This search identifies, among 11 crystals of four elements, a crystal whose minimum direct gap equals 3.594 eV within 0.100 eV, calculating one candidate at a time (PBE0@PBE, GPAW). The calculations use structures previously relaxed with PBE+D3(BJ).

For guidance, the mean atomic mass of each candidate is listed:

```
candidate  structure  mean atomic mass (u)
AgAsH4O4        P2/m                    25
Sb4Te4SeS         Cm                   111
InBAsN         P-6m2                    54
Ga4TeSe2S       P2/m                    75
AgSbH4O4        P2/m                    30
Al2AsPO8        P222                    24
AgBiH4O4        P2/m                    38
Mo2TeSe2S       P3m1                    85
Bi2TeSeS         R3m                   131
HfSnSe2S2       P3m1                    87
InBiTeSe2        R3m                   122
```

Guided by earlier results, in which crystals of four elements with a higher mean atomic mass mostly show a smaller minimum direct gap, the search proceeds accordingly. For AgAsH4O4, the first candidate, the minimum direct gap is 3.877 eV. To lower the result, the next candidate has a higher mean atomic mass: AgSbH4O4 at 30 u, yielding 3.610 eV. This is the crystal sought, found after two runs.